We look for the biaxial strain in the (001) plane at which the volume per atom of PbSe (rock salt) reaches 29.9 Å³ within 0.1 Å³, and answer this with r2SCAN calculations in VASP. The available settings are -1.6, -0.8, 0, +0.8 and +1.6 %, and no others.

Our first run uses 0 % and returns 29.5 Å³. The value so far is too low. Since stretching a crystal usually gives it more volume, the next run moves to +1.6 %, which gives 30.3 Å³.

A straight line through the last two runs reaches the target at about +0.80 %. The nearest available setting is +0.8 %, and it gives 29.9 Å³. This lies within the tolerance of the target, so the search ends.